### Control of the mean nearest-neighbour distance of Au2PTe3I2 (Pm) by way of the biaxial strain in the (001) plane

At which biaxial strain in the (001) plane does the mean nearest-neighbour distance of Au2PTe3I2 (Pm) reach 2.799 Å, within 0.001 Å? Calculations with PBE in VASP are used to find out. Results can be obtained at -2, -1, 0, +1 and +2 %, but not at intermediate settings.

The search begins at 0 %, which gives 2.818 Å. So far the result is too high. It is known that stretching a crystal usually moves its atoms apart. The search therefore moves to −1 %, which gives 2.814 Å. The value moved toward the target without reaching it, so the search continues to −2 %. There the result is 2.799 Å. The search ends here, after three runs. The result is within the tolerance.